At which pressure does the volume per atom of Sr2HfTiO6 (P4/mmm) come to 13.260 Å³, give or take 0.030 Å³? We answer this with PBE runs in VASP 6.6.1. The available settings are limited to 0, 3, 6 and 9 GPa, and the answer must be sought among these.

Run 1 at 3 GPa gives 13.032 Å³. With the value too low and knowing that pressure lowers the volume per atom, we step over to 0 GPa. That run gives 13.263 Å³. That is within the tolerance, so the search stops here after two runs.